Goal: find the strain along [001] under uniaxial stress at which Si2Ge3Sn (I-4m2) has a volume per atom of 23.24 Å³ within 0.01 Å³, using LDA calculations in VASP. At settings other than -1, -0.5, 0, +0.5 and +1 %, no runs can be done.

A first calculation at -1 % returns 23.15 Å³. The value so far is too low. Since stretching a crystal usually gives it more volume, the next run moves to 0 %, which gives 23.24 Å³. The target of 23.24 Å³ is met within the tolerance, and the search is complete after two runs.